The question was which of 11 crystals of three elements would reach a maximum zone-centre phonon frequency without LO shift of 547 cm⁻¹, to within 20 cm⁻¹. To answer it, the maximum zone-centre phonon frequency without LO shift was calculated for one candidate after another with PBEsol, using ABINIT 10.8.3. The following table gives the volume per atom of the candidates, which had been calculated earlier.

```
candidate         structure  volume per atom (Å³)
YScN2                  P3m1                  15.1
LiYO2              P6_3/mmc                  14.8
CsCdF3     cubic perovskite                  17.8
TiSiC2                  R3m                  11.6
KNbO3      cubic perovskite                  12.7
AlSb2P3               I-4m2                  24.8
Zn2HgTe3              I-4m2                  30.0
HgZnTe2                P3m1                  31.2
TiCoAs         half-Heusler                  14.2
GaInP2                 P3m1                  22.7
AgNbO3     cubic perovskite                  12.3
```

Earlier results showed a trend for crystals of three elements: those with a larger volume per atom mostly had a lower maximum zone-centre phonon frequency without LO shift. This guided which candidate was tried.

First, TiSiC2 was calculated, giving a maximum zone-centre phonon frequency without LO shift of 754 cm⁻¹. The value was too high. The next candidate therefore had a larger volume per atom: CsCdF3, with 17.8 Å³, which gave 360 cm⁻¹. The last two results, joined by a straight line, pointed to a volume per atom of about 14.9 Å³. The next candidate was therefore LiYO2, with 14.8 Å³, and it gave 885 cm⁻¹. A straight line through the last two results put the target at a volume per atom of about 16.7 Å³. Of the remaining candidates, YScN2 came closest, with 15.1 Å³, and it gave 548 cm⁻¹. Since this was close enough to 547 cm⁻¹, this crystal was the one looked for and the search ended after four runs.